The question for ZnGeO3 (Ibam) is this: at which share of Ge replaced by Sn does its density come to 4.580 g/cm³, within 0.007 g/cm³? Calculations with rigid-ion Morse in LAMMPS will tell us. Here the choice is limited: a run can be performed at 0, 25, 50 and 75 %, and at no other setting.

Our first run is made at 50 % and returns 4.540 g/cm³. We are below the target and need a second point to see which way to go. At 25 % the calculation gives 4.536 g/cm³. The last step went the wrong way, so we turn to the other side, to 75 %. It gives 4.577 g/cm³. The result therefore lies close enough to the target of 4.580 g/cm³, and we stop after three runs.